At what strain along [001] under uniaxial stress does the volume per atom of AgGaS2 (I-42d) reach 21.445 Å³, to within 0.007 Å³? This question is addressed here by calculations with r2SCAN in the unnamed code. The set of settings at which calculations were possible is limited to -1.5, -0.75, 0, +0.75 and +1.5 %.

The first calculation, at 0 %, gives 21.518 Å³. Given that the present result is too high, and given that stretching a crystal usually gives it more volume, the appropriate next setting is -0.75 %. It gives 21.481 Å³. A straight line through the preceding two runs meets the target at approximately -1.48 %. Since -1.5 % is the nearest setting available, the calculation is made there, giving 21.446 Å³. The target is thus reached within the tolerance, and the search ends here.